**GaAl3N4 (P-43m): biaxial strain in the (001) plane required for a given minimum direct gap**

Objective: a minimum direct gap of 3.37 eV ± 0.01 eV for GaAl3N4 (P-43m), reached by adjusting the biaxial strain in the (001) plane. Method: PBE+D3, run in SIESTA 5.4.2. Prior to these calculations, all structures had been relaxed with PBEsol. The search is confined to -3, -2, -1 and 0 %, since runs are possible at these settings only.

Starting at 0 %, the result is 3.43 eV.

With -1 %, the next run gives 3.37 eV. This follows from the first run, which used the outermost setting and returned a value that was too high, so only one side of the range was left to search. This agrees with the target within tolerance, which ends the search.